# Screening sheets that contain selenium by minimum direct gap

This search looks for a minimum direct gap of 1.278 eV, within 0.050 eV, among 14 sheets that contain selenium, calculating one candidate at a time with WC in SIESTA 5.4.2.

Earlier calculations provide these mean nearest-neighbour distances for the candidates:

```
candidate  mean nearest-neighbour distance (Å)
In2Se3                                    2.72
PbSe                                      2.83
GeSe                                      2.55
InSe                                      2.66
GeBiSbSe4                                 2.79
W2Se3S                                    2.48
In4TeSeS2                                 2.60
MoTeSe                                    2.62
BiSbTe2Se                                 2.99
Ga4TeSeS2                                 2.42
Ga2SeS                                    2.40
GaInSeS                                   2.52
BiSb5Se9                                  2.85
BiSbTeSe2                                 2.92
```

For sheets that contain selenium, earlier results show mean nearest-neighbour distance and minimum direct gap mostly moving in opposite directions. A larger mean nearest-neighbour distance therefore points to a smaller minimum direct gap.

1. Candidate one is W2Se3S, at 1.687 eV.
2. Since the result lies above the target, MoTeSe comes next, with a larger mean nearest-neighbour distance of 2.62 Å. Its value is 1.328 eV.

This crystal fits the target, and no further candidates are needed.